I had 8 crystals that contain tellurium and wanted one with a minimum direct gap of 0.29 eV, give or take 0.04 eV. Using r2SCAN+D3(BJ) in GPAW, I calculated the minimum direct gap for one candidate after another. I started from the known mean atomic mass of each candidate:

```json
[
  {"candidate": "In8Te2Se3S3", "structure": "Cm", "mean atomic mass (u)": 94},
  {"candidate": "Mo3TeSe5", "structure": "Cm", "mean atomic mass (u)": 90},
  {"candidate": "TeSe2", "structure": "C2/m", "mean atomic mass (u)": 95},
  {"candidate": "Mg2In2Te2Se3", "structure": "P-3m1", "mean atomic mass (u)": 86},
  {"candidate": "SiTe2", "structure": "Ibam", "mean atomic mass (u)": 94},
  {"candidate": "BiSb3Te5Se", "structure": "R3m", "mean atomic mass (u)": 129},
  {"candidate": "Sc2Sb2Te3Se3", "structure": "Pm", "mean atomic mass (u)": 95},
  {"candidate": "Ga2TeSe", "structure": "P-3m1", "mean atomic mass (u)": 87}
]
```

Earlier results offer a useful hint for crystals that contain tellurium. Those with a higher mean atomic mass mostly have a smaller minimum direct gap, so I chose with that in mind.

I began with SiTe2 and got 0.48 eV.

The value is too high, so the next candidate has a higher mean atomic mass: TeSe2, at 95 u, giving 1.18 eV.

Against the rule of thumb, the result for TeSe2 drifted away from the target. The mean atomic mass alone does not decide, and I went on. Since the value is too high, I chose BiSb3Te5Se, with a mean atomic mass of 129 u, which is higher. The result is 0.30 eV.

That meets the target of 0.29 eV, so this crystal is the one.